We want to find, among 13 crystals of space group R3m, a crystal with an effective hole mass of 0.35 mₑ, allowing 0.03 mₑ either way. The effective hole mass is calculated for one candidate after another with PBEsol in Quantum ESPRESSO.

The table below lists the minimum direct gap of each candidate, taken from earlier calculations.

```
candidate     minimum direct gap (eV)
Li2Ag2BrCl3                     2.422
Zn3Be2SeS4                      2.698
Sc2ZnO4                         2.975
Ga3AlAs4                        0.631
Sc2AlInN4                       1.530
Zn3Be2TeS4                      1.382
ZnTe                            1.259
Mg3Cd2Te2Se3                    0.510
Al4GaAs5                        1.209
AlGa4AsP4                       1.297
AlGa6As5P2                      0.749
Cd2SeS                          0.568
ZnCd3Te3Se                      0.352
```

When we look at earlier results for crystals of space group R3m, a larger minimum direct gap tends to go with a larger effective hole mass. That gives us a sensible way to choose.

Our first calculation is for Cd2SeS, with a result of 0.18 mₑ.

Too low. The next candidate should have a larger minimum direct gap, so we take Al4GaAs5, at 1.209 eV, and get 0.19 mₑ.

Since the value falls short, we look for a larger minimum direct gap. Sc2AlInN4 has 1.530 eV, and its result is 0.61 mₑ.

From a linear estimate through the last two points, the target lay near a minimum direct gap of 1.331 eV. The nearest candidate left was AlGa4AsP4, with 1.297 eV. Its result was 0.22 mₑ.

A linear estimate from the last two results suggests a minimum direct gap of about 1.375 eV. Among the crystals still left, Zn3Be2TeS4 is nearest, at 1.382 eV. Its result is 0.35 mₑ.

We are now close enough to the target of 0.35 mₑ, and this crystal is the one we wanted.